Here the task is to find, among 8 crystals that contain tellurium, a crystal with an elastic constant C12 of 198.7 GPa, within 0.6 GPa. The elastic constant C12 is calculated in the unnamed plane-wave code with PBE, candidate by candidate.

The mean nearest-neighbour distance of every candidate is known from previous calculations and is collected in the following table.

```
candidate         mean nearest-neighbour distance (Å)
WTeO6 (P4mm)                                   1.8742
Zn6TeSe4S (P3m1)                               2.4697
Zn3TeS2 (P3m1)                                 2.4013
ZnSn3Te4 (Pm-3m)                               3.1341
MgTe (rock salt)                               2.9876
ZnBe3Te3S (R3m)                                2.3214
MgHgTeSe (P3m1)                                2.7179
MgZn2Te3 (P3m1)                                2.6967
```

Among crystals that contain tellurium, a larger mean nearest-neighbour distance has mostly gone together with a lower elastic constant C12 in earlier results, and the choice of candidates follows this trend. The first candidate is MgTe, whose elastic constant C12 comes out as 24.9 GPa. The result is too low. The next candidate therefore has a smaller mean nearest-neighbour distance: WTeO6, at 1.8742 Å, which gives 199.0 GPa. It is thus the crystal that was looked for.